We ask which of 16 crystals of three elements has a minimum direct gap of 3.7 eV, within 0.1 eV. The minimum direct gap is calculated with PBEsol in Quantum ESPRESSO 7.5, one candidate at a time. Structural relaxation had been carried out beforehand with PBE+D3(BJ), and these structures were used without change. For every candidate, the mean atomic mass is known in advance and is given in the following table.

| candidate | structure | mean atomic mass (u) |
|---|---|---|
| TaVO5 | P2_1/m | 44.56 |
| AlBN2 | P3m1 | 16.45 |
| WMoO4 | P-6m2 | 57.30 |
| WMoSe4 | P-6m2 | 99.28 |
| SI2O6 | C2/c | 42.43 |
| HfNCl | R-3m | 75.98 |
| WMoS4 | P-6m2 | 68.01 |
| Mo2Te3Se | P3m1 | 108.95 |
| AlB5N6 | R32 | 13.76 |
| Mo2Se3S | P3m1 | 76.81 |
| SbOF | P2_1/c | 52.25 |
| CdSnO2 | P4/nmm | 65.78 |
| HfSeS | P3m1 | 96.51 |
| BeGeS3 | R3m | 35.56 |
| AlB3N4 | Pmm2 | 14.43 |
| SiSeS | P3m1 | 46.37 |

Earlier results for crystals of three elements show that those with a higher mean atomic mass mostly have a smaller minimum direct gap. This trend guides the choice among the candidates. The search starts with SiSeS, whose minimum direct gap is found to be 1.4 eV. This is too low, so a crystal with a lower mean atomic mass is chosen next: AlB5N6, with a mean atomic mass of 13.76 u. It gives 3.7 eV. This meets the target: AlB5N6 has a value of 3.7 eV, and the search is complete after two runs.